**Matching a target effective hole mass among crystals of four elements**

We search 11 crystals of four elements for one with an effective hole mass of 1.446 mₑ within 0.040 mₑ, calculating the effective hole mass with r2SCAN+rVV10 in VASP 6.6.1 for one candidate at a time. A relaxation with r2SCAN provides the crystal structures used here. The following table gives the minimum direct gap of each candidate as obtained in earlier calculations.

| candidate | minimum direct gap (eV) |
|---|---|
| Hf3SnPb2O9 (P4/mmm) | 2.534 |
| La2AlBiO6 (C2/m) | 3.337 |
| YSc2AlN4 (Cm) | 1.714 |
| MgZnSi2As4 (I-4) | 1.441 |
| Zr3SnPb2O9 (P4/mmm) | 2.500 |
| Ga2CuAuS4 (I-4) | 0.785 |
| ZnCd2HgS4 (P3m1) | 1.011 |
| Ti3SnPb2O9 (P4/mmm) | 1.611 |
| Si2GeSnO8 (Immm) | 3.329 |
| La2LuAlO6 (C2/m) | 4.373 |
| K2NbSbO6 (Amm2) | 2.178 |

For crystals of four elements, earlier results link a larger minimum direct gap to a larger effective hole mass in most cases, which directs the search. A first calculation for YSc2AlN4 gives 0.503 mₑ. The value falls short of the target, and we choose Si2GeSnO8, whose minimum direct gap is larger at 3.329 eV. It gives 1.328 mₑ. A linear estimate from the last two points suggests a minimum direct gap near 3.560 eV. The closest remaining candidate is La2AlBiO6, at 3.337 eV, giving 1.963 mₑ. Search terminated without result. From the results so far and the search rule, the sought crystal should have a minimum direct gap between 3.329 eV and 3.337 eV. None of the untried candidates falls in this interval. Closest value obtained: 1.328 mₑ, for Si2GeSnO8.